On the biaxial strain in the (11-20) plane required for a given density of Zr5Al2C3 (R-3m)

I searched for the biaxial strain in the (11-20) plane that gives Zr5Al2C3 (R-3m) a density of 5.536 g/cm³, accepting a deviation of 0.010 g/cm³. All runs used PBEsol with the unnamed plane-wave code. The available settings are limited to -1.6, -0.8, 0, +0.8 and +1.6 %, so the answer has to be taken from among these.

At 0 %, the calculation gives 5.605 g/cm³. At this point the result is too high. It is known that stretching a crystal usually lowers its density, so the search moves to +1.6 %. This gives 5.470 g/cm³. Linearly, the target would be reached at about +0.82 %. The nearest setting available is +0.8 %, and it yields 5.538 g/cm³. The result is within the tolerance, which ends the search after three runs.